Ti4C3N (R-3m): biaxial strain in the (0001) plane required for a given density

For Ti4C3N (R-3m), the density is to be brought to 4.942 g/cm³, within 0.008 g/cm³, by choice of biaxial strain in the (0001) plane. Each run is a calculation with MACE-MPA-0 in MACE. Runs can be carried out at -0.75, 0, +0.75 and +1.5 % and at no other setting.

The first run, at 0 %, gives 4.993 g/cm³.
The current result is too high. It is known that stretching a crystal usually lowers its density. The search therefore moves to +0.75 %, which yields 4.942 g/cm³.
The tolerance is met, so no further run is needed.